Which of 10 crystals that contain tungsten gives a mean nearest-neighbour distance of 2.021 Å? We accept results within 0.020 Å. Calculations use PBE+D3(BJ) in VASP, one candidate at a time.

For all candidates, the mean atomic mass is known in advance:

```
candidate	structure	mean atomic mass (u)
TiWO4	P-6m2	49.28
ReWMoS6	Cm	73.15
Zr2WMoS8	P3m1	59.89
TaWSe2S2	P-6m2	97.81
HfVW2S8	Pmm2	71.13
NbWMo2Se5S3	Pm	79.97
NbW3Te4Se4	Pm	122.56
W3MoS8	Pm	75.33
WSnS4	P2_1/m	71.80
HfWO4	P-6m2	71.05
```

The choice is guided by earlier results for crystals that contain tungsten. They show that a higher mean atomic mass mostly comes with a larger mean nearest-neighbour distance. The search begins with HfWO4, which gives 2.087 Å. Since the value is too high, we look for a lower mean atomic mass. Zr2WMoS8 has 59.89 u. It gives 2.484 Å. Zr2WMoS8 went the wrong way. The mean atomic mass alone does not decide the outcome. Since the value is too high, we look for a lower mean atomic mass. TiWO4 has 49.28 u. It gives 2.025 Å. This crystal matches the target within the tolerance. The search is done.